The task is to find which of 14 crystals of space group Pm has a formation energy of -1.226 eV/atom, within 0.040 eV/atom. The formation energy is calculated with rev-vdW-DF2 in VASP, one candidate at a time. The following table gives, for each candidate, the mean nearest-neighbour distance obtained in earlier calculations.

| candidate | mean nearest-neighbour distance (Å) |
|---|---|
| GeBiSbTe4 | 3.004 |
| MoSiAs2O8 | 1.732 |
| ZrHfSn2S8 | 2.549 |
| Pb4TeSeS2 | 2.945 |
| Be4IBr6Cl | 2.176 |
| SnPbSeS | 2.749 |
| WSn3Te7S | 2.804 |
| ZrSnSe2S2 | 2.598 |
| Zr2Te5S | 2.779 |
| TiSnSe3S | 2.538 |
| Zr2W2Te7Se | 2.737 |
| Ge8Te3Se4S | 2.616 |
| Ti2W2Te6SeS | 2.615 |
| TiTeSe2 | 2.604 |

In earlier results for crystals of space group Pm, the crystals whose mean nearest-neighbour distance is larger mostly have a formation energy that is higher. This trend guides the choice.

For TiSnSe3S, the first candidate, the calculation gives a formation energy of -0.747 eV/atom.

To bring the value down, we move to a smaller mean nearest-neighbour distance and take Be4IBr6Cl, at 2.176 Å. The calculation gives -1.239 eV/atom.

The result meets the target of -1.226 eV/atom within the tolerance, and this crystal is the one sought.